Among 11 crystals of space group P6/mmm, which one reaches a volume per atom of 18.148 Å³, to within 0.400 Å³? Candidates are calculated one by one with rSCAN in VASP 6.6.1.

The following table gives the known mean atomic mass for every candidate.

```
candidate  mean atomic mass (u)
NbB2                       38.2
ZrB2                       37.6
LaPd5                     111.8
LiC6                       11.3
LaPt5                     185.7
BaSrPt10                  181.3
LaFe3Si2                   60.4
YRh5                      100.6
FeSb                       88.8
BaAu5                     187.0
FeSn                       87.3
```

For crystals of space group P6/mmm, those whose mean atomic mass is higher have mostly had a volume per atom that is larger as well, according to earlier results. That guides which candidate comes next.

I start with FeSb, which gives 18.833 Å³. The result is above the target. I turn to a crystal with a lower mean atomic mass, FeSn (87.3 u), which gives 18.174 Å³. With this, the crystal that meets the target of 18.148 Å³ is found, and the search ends.